Target for Sb4Te5Se (single layer): ionisation energy of 5.614 eV, tolerance 0.006 eV. The setting varied is biaxial strain in its plane. Calculations use PBE0@PBE in GPAW. Before this step, each structure was relaxed with PBE. We can compute at 0, +0.5, +1 and +2 %, and at no setting in between.

At 0 % the result is 5.488 eV.

Too low on the first run, which already used an extreme setting. The search can only continue on the opposite side. +0.5 % gives 5.519 eV.

The last two runs put the target at about +2.03 % on a straight line. The closest setting, +2 %, gives 5.612 eV.

That meets the target of 5.614 eV within tolerance. Search closed after three runs.

The table gives all runs described here, in chronological order.

\begin{tabular}{lr}
\hline
strain (\%) & ionisation energy (eV) \\
\hline
0 & 5.488 \\
0.5 & 5.519 \\
2 & 5.612 \\
\hline
\end{tabular}